**Identifying a crystal of suitable minimum direct gap among crystals that contain gallium**

Which of 10 crystals that contain gallium has a minimum direct gap of 0.70 eV, within 0.10 eV? The minimum direct gap is calculated with WC in Quantum ESPRESSO 7.5 for one candidate at a time. All calculations start from structures relaxed beforehand with r2SCAN. The following table gives the known mean atomic mass of every candidate.

```
candidate  structure  mean atomic mass (u)
AlGaInN3        P3m1                    42
AlGaO3           R3c                    29
Y2GaTlO6          R3                    55
ScGaO3          R-3c                    33
GaAlAs2         P3m1                    62
Y2GaInO6          R3                    46
BaHfGa2O6     P4/mmm                    55
Ga5As4P           Cm                    68
GaN         wurtzite                    42
Sc2AlGaO6      P-6m2                    28
```

Among crystals that contain gallium, a higher mean atomic mass mostly goes with a smaller value of minimum direct gap, according to earlier results. The search makes use of this. The calculation for BaHfGa2O6, taken first, yields 2.56 eV. The result lies above the target. The search therefore moves to Ga5As4P, whose mean atomic mass is higher at 68 u, and obtains 0.57 eV. The result lies below the target. The search therefore moves to GaAlAs2, whose mean atomic mass is lower at 62 u, and obtains 0.66 eV. The crystal therefore meets the requirement, and no further candidate is examined.